For W3MoC4 (Imm2), the transverse strain depends on the strain along [100] under uniaxial stress. We look for the setting that gives −0.14 %, within 0.03 %, using PBEsol in GPAW. The choice is restricted. Runs are possible at -1.5, -0.75, +0.75 and +1.5 %, and not at values in between.

A first calculation at +1.5 % gives −0.33 %. Here the result is too low. Since a crystal that is stretched in one direction usually shrinks across it, we can tell where to look rather than guess. The next run uses −0.75 %, and it yields 0.17 %. Following the straight line through the last two runs leads to about +0.65 %. So the next run is at +0.75 %, which yields −0.16 %. The result lies within the tolerance, so no further runs are needed.